Using PET-OMAD-S in UPET, candidates from 9 crystals that contain gallium are calculated one after another until one has a shear modulus of 38.5 GPa, within 0.9 GPa. The table lists the formation energy of every candidate, taken from earlier calculations.

```
candidate	structure	formation energy (eV/atom)
Al2Ga3InN6	R3	-0.786
Al4GaP5	R3m	-0.535
Ga2InAs3	Imm2	-0.264
Al2Ga2SbN3	Pm	-0.476
Al2GaAs2P	P3m1	-0.429
LiGaGe	half-Heusler	-0.292
GaP	WC type	0.074
AlGa2Sb3	P3m1	-0.118
GaIn6Sb7	R3m	-0.073
```

Earlier results show a pattern for crystals that contain gallium. Those with a higher formation energy mostly have a lower shear modulus, which guides the next pick. First: Ga2InAs3, with a shear modulus of 30.3 GPa. Too low. Next comes Al2GaAs2P, with a lower formation energy of -0.429 eV/atom, giving 38.1 GPa. That matches the target of 38.5 GPa, so this is the crystal sought. The search ends after two runs.